# Search over share of Si replaced by Sn for a target lattice parameter b in Si5Ge3 (Cm)

Calculations with PBEsol in VASP were used to determine at which share of Si replaced by Sn the lattice parameter b of Si5Ge3 (Cm) comes to 4.3957 Å, within 0.0200 Å. Runs are available at 0, 40, 60, 80 and 100 % and at no other settings, which means the setting in question can only be one of these.

At 40 %, the first value obtained is 4.0901 Å. This is too low, and since one run alone does not show which way to go, a second run is made at 0 %, giving 3.8997 Å. The last step went the wrong way, so the next run is placed on the other side, at 60 %, and gives 4.1962 Å.

Continuing in the same direction, the next run at 80 % gives 4.3005 Å. A straight line through the last two runs reaches the target at about 98 %, so the nearest available setting, 100 %, is taken next and gives 4.3942 Å. That is close enough to 4.3957 Å to fall within the tolerance, and no further runs were needed.